For TaIrO4 (P2_1/c), the question is which pressure gives a volume per atom of 10.221 Å³ within 0.030 Å³. Each run is a MACE-MPA-0 calculation in MACE 0.3.16. The entries for this crystal cover 0, 5, 10, 15 and 20 GPa and no other settings.

A first calculation at 0 GPa yields 10.606 Å³. The current result is too high, and pressure lowers the volume per atom. The search therefore moves to 5 GPa. This gives 10.413 Å³.

Drawing a straight line through the last two runs puts the target near 10.0 GPa. The closest available setting is 10 GPa, which gives 10.240 Å³. This satisfies the tolerance. No more settings are tried.